Search over strain along [11-20] under uniaxial stress for a target uniaxial stress of LuYO3 (P3m1)

The aim is a uniaxial stress of −0.6 GPa for LuYO3 (P3m1), within 0.1 GPa, and the strain along [11-20] under uniaxial stress needed for it is determined by calculation (PBE, SIESTA). For this question, results can be obtained at -1, -0.5, +0.5 and +1 % only.

A first run was made at +1 %, giving 0.6 GPa.

The value obtained so far is too high. Since more stretching needs more tensile stress, the next run is made with −0.5 %, which gives −0.3 GPa.

Drawing a straight line through the last two results gives about −1.00 % for the target. At −1 %, the nearest setting available, −0.6 GPa was found.

As the target is reached within the tolerance, the search is stopped. Three runs were made in all.